The lattice parameter c of Ta2O5 (Cmmm) as a function of share of O replaced by N: locating a target value

The question is at which share of O replaced by N the lattice parameter c of Ta2O5 (Cmmm) reaches 3.8947 Å, within 0.0006 Å. We answer it with PET-OMat-S calculations in UPET 0.3.1. The runs can only be carried out at the following settings: 0, 5, 10 and 20 %.

The first run, at 0 %, gives 3.8896 Å.

We started at the edge of the range of settings, and the value obtained there falls short of the target. This leaves only one side open. The second step therefore takes 10 %, and the calculation returns 3.8971 Å.

From a linear estimate through the two most recent runs, the target should lie at about 6.8 %. The next run is at 5 %, the nearest available setting, and gives 3.8951 Å.

With this, the target of 3.8947 Å is met within the tolerance, and the search stops.